### Locating the pressure at which AlNi3 (Cu3Au type) reaches a target lattice parameter a

AlNi3 (Cu3Au type): the pressure is sought at which the lattice parameter a equals 3.4886 Å within 0.0040 Å. Runs use PET-OMat-S in UPET. The available settings are limited to 0, 4, 8, 12 and 16 GPa.

Run 1 at 4 GPa yields 3.5309 Å.

The value is too high. Since pressure usually shortens the lattice parameters, the next setting is 8 GPa, which gives 3.5094 Å.

From a straight line through the two latest results, the target is expected near 11.9 GPa. At 12 GPa, the nearest setting available, the result is 3.4892 Å.

This meets the target of 3.4886 Å within tolerance, so no further runs are needed.